At which pressure does the mean nearest-neighbour distance of CaMg2Sb2 (P-3m1) reach 2.8741 Å, within 0.0030 Å? We answer this with PET-OMAD-S calculations in UPET 0.3.1. We can only run the calculation at the following settings: 0, 1, 2 and 3 GPa.

At 0 GPa, the starting point, the result is 2.9136 Å. The value so far is too high. Since pressure usually brings the atoms closer together, the next run uses 1 GPa, which gives 2.8931 Å. A linear estimate from the last two runs puts the target near 1.9 GPa. We run at 2 GPa, the closest available setting, and get 2.8748 Å. With this, we are within the tolerance of the target, and no further runs are needed.